We screen 15 crystals of space group Fm-3m for a net spin moment per atom of 1.416 μB, within 0.060 μB, calculating one candidate after another with PBE+U in VASP.

The volume per atom of each candidate is known from earlier calculations:

| candidate | volume per atom (Å³) |
|---|---|
| Rb2KGdCl6 | 36.37 |
| Ba2MnReO6 | 14.09 |
| RbGd3F10 | 15.20 |
| Rb2NaNiF6 | 15.50 |
| K3FeF6 | 17.82 |
| Eu6Ag23P | 21.99 |
| Sr2MnReO6 | 13.32 |
| KGd3F10 | 15.04 |
| Sr2GdSbO6 | 15.15 |
| Ca2VGaO6 | 11.28 |
| Hf3MnO4F6 | 11.15 |
| Gd3Ni8Sb4 | 17.01 |
| Ba2NbNiO6 | 13.73 |
| NaGd3F10 | 14.81 |
| Ba2NiWO6 | 13.66 |

Among crystals of space group Fm-3m, a larger volume per atom has mostly gone with a larger net spin moment per atom in earlier results. The search uses this as a guide.

Sr2MnReO6 comes first and gives 0.400 μB. Since the value falls short of the target, Eu6Ag23P follows, with a larger volume per atom (21.99 Å³) and a result of 1.438 μB. With the target of 1.416 μB met within tolerance, this crystal ends the search. In total, two runs were made.